For GePb5C4 (R3m), the pressure is varied until the lattice parameter a comes to 3.7749 Å within 0.0040 Å, with each run calculated by LDA in VASP 6.6.1. The available settings are 0, 1.5, 3 and 6 GPa, and runs at settings in between are not possible.

At 0 GPa, the first result is 3.7953 Å. Our value at this stage is too high, and pressure usually shortens the lattice parameters. The next setting is therefore 1.5 GPa, with a result of 3.7729 Å.

This lies within the tolerance, so the search ends here. For exactly 3.7749 Å, the interpolated setting is about 1.37 GPa.